## Finding the biaxial strain in the (0001) plane that gives WMoS4 (P-6m2) a chosen band gap

At which biaxial strain in the (0001) plane does the band gap of WMoS4 (P-6m2) reach 0.86 eV, within 0.01 eV? Calculations with optB88-vdW in CP2K 2026.2 answer this. Structural relaxation had been done earlier, with PBE+D3(BJ). For this question the available settings are -3, -1.5, 0, +1.5 and +3 %. No other values can be computed.

A first run is made at +3 %. It gives 0.38 eV. The search began at the edge of the available settings, where the result came out too low. This leaves one direction open, and the run with 0 % gives 0.82 eV. The result approached the target but fell short, so the search continues at -1.5 %, which gives 0.85 eV. This meets the target of 0.86 eV within the tolerance, and no further runs are needed.